For KNbSO2 (P4mm), we search for the biaxial strain in the (001) plane that brings the refractive index to 2.19, within 0.01. Each run uses PBE in VASP 6.6.1. The available runs use 0, +1.5, +3 and +4.5 %, and nothing lies in between.

We start at 0 % and obtain 2.16. The search starts at the end of the available range, but the value there is too low. As a result, every remaining candidate lies on one side, and +3 % comes next. It yields 2.22. Drawing a straight line through the last two results, we expect the target at about +1.5 %. The closest setting we can use is +1.5 %, which yields 2.19. That is close enough to the target of 2.19, and the search ends here.